Among 11 crystals of space group P-3m1, I searched for the one whose longitudinal speed of sound is 4.95 km/s, with a tolerance of 0.20 km/s. I calculated the longitudinal speed of sound for each candidate in turn using PBEsol in the unnamed plane-wave code. The candidates and their known mean atomic mass are given in the following table.

| candidate | mean atomic mass (u) |
|---|---|
| CdAg2Au | 131.3 |
| VWC2 | 64.7 |
| AgPdSn2 | 112.9 |
| TiCrSb2 | 85.8 |
| TiAl2Ru3 | 67.5 |
| Ba3TiSn2O9 | 56.1 |
| Sc2InN3 | 41.1 |
| SiC5 | 14.7 |
| Y3Mg2Al | 57.1 |
| LaSi2Ge2 | 68.1 |
| Hf2NbCN2 | 81.7 |

Since earlier results for crystals of space group P-3m1 show that a higher mean atomic mass mostly means a lower longitudinal speed of sound, I used the mean atomic mass to decide where to look next. For AgPdSn2, the first candidate, I got a longitudinal speed of sound of 3.73 km/s. Since the result was below the target, I moved to a lower mean atomic mass and tried TiCrSb2 (85.8 u), which gave 4.88 km/s. That meets the target of 4.95 km/s within the tolerance, so this is the crystal I wanted, found after two runs.